### Finding a target formation energy among crystals of space group Cm

The aim was to find which of 12 crystals of space group Cm had a formation energy of -3.14 eV/atom, within 0.10 eV/atom. The formation energy was calculated for one candidate at a time with MACE-MPA-0 in MACE 0.3.16.

The table below lists the mean nearest-neighbour distance of the candidates, taken from earlier calculations.

```
candidate    mean nearest-neighbour distance (Å)
CoNiCu                                     2.465
ScIn3O6                                    2.097
Zr2HfMoN4                                  2.247
Al3SbAsP                                   2.441
Mg6Al3GaO12                                1.949
Al4GaSb5                                   2.685
B4SbAsP2                                   2.028
AlGa4Sb2As3                                2.527
Fe4Ni3PdB8                                 1.945
TaWSi2Ge2                                  2.673
Sc2HfGeO7                                  1.892
GaInBSb3                                   2.520
```

For crystals of space group Cm, earlier results indicated that the formation energy is mostly higher where the mean nearest-neighbour distance is larger. This was used to pick candidates. The search started from TaWSi2Ge2, which gave -0.20 eV/atom. This was too high, so a crystal with a smaller mean nearest-neighbour distance came next: Fe4Ni3PdB8, with a mean nearest-neighbour distance of 1.945 Å. It gave -0.23 eV/atom. Since the value was too high, Sc2HfGeO7 was calculated next, as its mean nearest-neighbour distance of 1.892 Å was smaller. The result was -3.16 eV/atom. The search ended here, since this crystal was the one being looked for.